For AlN (rock salt), the question was which pressure would bring the mean nearest-neighbour distance to 2.0061 Å, within 0.0007 Å. Runs with r2SCAN in the unnamed plane-wave code were made to settle it. Only 0, 1.5, 3 and 6 GPa were open to calculation, so the answer had to be chosen from among these values.

The first run, at 0 GPa, gave 2.0197 Å.

Given a value that was too high, and given that pressure usually brings the atoms closer together, the search moved to 3 GPa. The calculation returned 2.0125 Å.

A straight line through the last two runs reached the target at about 5.7 GPa. The nearest available setting was 6 GPa, which gave 2.0056 Å.

The result was close enough to 2.0061 Å, within the tolerance, and the search stopped here.